This section identifies a crystal among 10 single layers whose maximum atomic spin moment equals 3.319 μB within 0.100 μB. Each candidate is calculated in turn with r2SCAN+D3(BJ) in VASP 6.6.1. For each candidate, the mean nearest-neighbour distance is known from earlier calculations, as the following table shows.

| candidate | mean nearest-neighbour distance (Å) |
|---|---|
| Ga2NiS4 | 2.2593 |
| VClO | 2.0987 |
| CoO2 | 1.8569 |
| VSnSe2S2 | 2.4684 |
| VTe2 | 2.7174 |
| MnBi2Te4 | 2.9852 |
| VF4 | 1.8127 |
| TiCl3 | 2.4186 |
| VAgP2Se6 | 2.2963 |
| CuCl2 | 2.2784 |

For single layers, a larger mean nearest-neighbour distance mostly goes with a larger maximum atomic spin moment in earlier results. We use this trend to choose the next candidate. CuCl2 comes first, with a calculated maximum atomic spin moment of 0.552 μB. This is too low, so we turn to a crystal with a larger mean nearest-neighbour distance: MnBi2Te4, with a mean nearest-neighbour distance of 2.9852 Å, gives 4.378 μB. A linear estimate from the last two results places the target near a mean nearest-neighbour distance of 2.7896 Å. The nearest remaining candidate, VTe2 with 2.7174 Å, yields 1.614 μB. The results to date and the search rule narrow the mean nearest-neighbour distance of the wanted crystal to the range from 2.7174 Å to 2.9852 Å. No candidate that we have not yet tried falls within it, so the search stops after three runs. The closest value comes from MnBi2Te4, at 4.378 μB.